I search for the biaxial strain in the (0001) plane at which the density of HfZn2SnO6 (R3) comes to 7.54 g/cm³, accepting a deviation of 0.02 g/cm³. Each run is a PBEsol calculation in Quantum ESPRESSO. Only the following settings can be computed: -2, -1, 0, +1 and +2 %.

A first run at +2 % yields 7.46 g/cm³.

So far the value is too low. From physics, stretching a crystal usually lowers its density. I therefore continue with +1 %, and the result is 7.54 g/cm³. With this I have met the target of 7.54 g/cm³ after two runs.